This search went through 11 crystals of space group R3 to find one with a lattice parameter a of 5.58 Å, within 0.06 Å, with the lattice parameter a obtained for each candidate in turn from PW91 calculations in SIESTA 5.4.2.

Before the search, the mean atomic mass of every candidate was already known. The values are listed here.

| candidate | mean atomic mass (u) |
|---|---|
| Li2TaNbO6 | 38 |
| Sc3AlO6 | 26 |
| Ga4Ni3Pt | 81 |
| AlGa3O6 | 33 |
| TaNbAg2O6 | 59 |
| Sc2AlGaO6 | 28 |
| NaLiTaNbO6 | 40 |
| Sc2AlInO6 | 33 |
| Nb3AlPtW3 | 132 |
| ScAlIn2O6 | 40 |
| NaLiNb2O6 | 31 |

Earlier results for crystals of space group R3 showed that those with a higher mean atomic mass mostly had a larger lattice parameter a, and this guided the choice of candidates.

The search began with Sc2AlInO6. Its lattice parameter a was calculated as 5.28 Å. Since the value was too low, the next candidate had a higher mean atomic mass. This was NaLiTaNbO6, with a mean atomic mass of 40 u, and it gave 5.33 Å. Drawing a straight line through the last two results gave a mean atomic mass of about 75 u for the target. We chose Ga4Ni3Pt, whose mean atomic mass of 81 u was nearest among those left, and obtained 6.73 Å. The result was above the target, and we moved to a lower mean atomic mass with TaNbAg2O6 (59 u), which gave 5.58 Å. That result matched 5.58 Å within the tolerance, so the search stopped after four runs.